Using PBEsol in VASP, we went through 8 crystals of three elements one candidate at a time, looking for one with a volume per atom of 22.6 Å³, within 0.9 Å³.

We start from the mean atomic mass, known in advance for all candidates:

```
candidate  structure  mean atomic mass (u)
AlGa3P4        P-43m                 45.01
FeCo2Pd5          Pm                 88.23
Zr3Sn3N8        R-3m                 52.99
Ni3Sn2P2        R-3m                 67.92
Ba3ZnCd2       P-3m1                117.03
Ti3Ni3O8        R-3m                 31.98
TaNbC2            Cm                 74.47
ZnIn2Te4       I-42m                115.06
```

Among crystals of three elements, a higher mean atomic mass has mostly gone together with a larger volume per atom in earlier results. This trend guides which candidate we try next.

The search starts with Ti3Ni3O8, which gives 10.3 Å³.

To bring the result up, we pick a crystal with a higher mean atomic mass, namely TaNbC2 (74.47 u), and obtain 11.0 Å³.

This is too low, so we turn to a crystal with a higher mean atomic mass: ZnIn2Te4, whose mean atomic mass is 115.06 u. It gives 33.0 Å³.

From a linear estimate based on the last two results, the target corresponds to a mean atomic mass near 95.87 u. The closest remaining candidate is FeCo2Pd5 (88.23 u), which yields 13.3 Å³.

Our results, together with the rule that guided the search, narrow the mean atomic mass of the wanted crystal to a window from 88.23 u to 115.06 u. No untried candidate lies in that window, so the search ends here after four runs. The closest result was 13.3 Å³ for FeCo2Pd5.